## Finding a crystal with a chosen band gap among crystals that contain selenium

The task is to find, among 15 crystals that contain selenium, a crystal with a band gap of 2.75 eV, to within 0.08 eV. Each candidate is calculated separately with HSE06@PBE in GPAW 26.7.0. The crystal structures were relaxed beforehand with PBEsol, a different method from the one used for these values.

Each candidate comes with a known mean atomic mass, as listed here.

| candidate | mean atomic mass (u) |
|---|---|
| Zn3CdSe3S (R3m) | 72 |
| Na6AsPSe4S4 (P1) | 43 |
| PbSe (zinc blende) | 143 |
| KLiNb2Se4 (P-3m1) | 68 |
| SnSe2 (I-42d) | 92 |
| MgSe (wurtzite) | 52 |
| Pb3Se2S (I4/mmm) | 135 |
| BeCdSeS (Pmm2) | 58 |
| Zn4TeSeS2 (P-42m) | 67 |
| Cd6Te2SeS3 (Pmm2) | 92 |
| LiBiTeSe (Pmn2_1) | 106 |
| CsKMgSe2 (P-4m2) | 71 |
| LaYSe3 (P3m1) | 93 |
| Zn5TeSeS3 (P1) | 63 |
| Mg4Te3Se (P-4m2) | 70 |

We can make use of earlier results for crystals that contain selenium. In those, the mean atomic mass and the band gap mostly move in opposite directions, so a higher mean atomic mass points to a smaller band gap. We begin with MgSe. Its band gap comes out as 3.56 eV. That is too high, so next we pick a crystal with a higher mean atomic mass: Zn3CdSe3S, at 72 u. It gives 2.17 eV. From the last two points, a straight line gives a mean atomic mass of about 64 u for the target. We pick Zn5TeSeS3, whose mean atomic mass of 63 u is nearest, and obtain 2.72 eV. That value is near enough to the target, and we stop here with this crystal.